### Search over biaxial strain in the (001) plane for a target mean nearest-neighbour distance in In4SbAsP2 (P-4m2)

This entry tracks a search over biaxial strain in the (001) plane for In4SbAsP2 (P-4m2). The target is a mean nearest-neighbour distance of 2.638 Å within 0.001 Å, and each run uses PBE+D3(BJ) in CP2K. Available settings for the runs: -1.5, -0.75, 0, +0.75 and +1.5 %, and no others.

A first run is made at 0 % and gives 2.626 Å. Because stretching a crystal usually moves its atoms apart, a value that is too low means stepping toward +0.75 %. Result: 2.632 Å.

Fitting a straight line to the last pair of runs points to about +1.50 %. At +1.5 %, the nearest setting on offer, the result is 2.638 Å. This meets the tolerance. Search finished.